The task: find the biaxial strain in the (010) plane that gives ZnCdSeS (Pmm2) a volume per atom of 23.92 Å³, within 0.04 Å³. We calculate with PBEsol in GPAW 26.7.0. Only a fixed set of settings is available: -1, 0, +1 and +2 %.

The search starts at 0 %, with a result of 23.36 Å³. Here stretching a crystal usually gives it more volume. Our result is too low, so +1 % is the sensible next step. It yields 23.62 Å³. We draw a straight line through the last two results. It hits the target near +2.2 %. We run at +2 %, the closest setting, and get 23.89 Å³. The result is within the tolerance, so no further run is needed.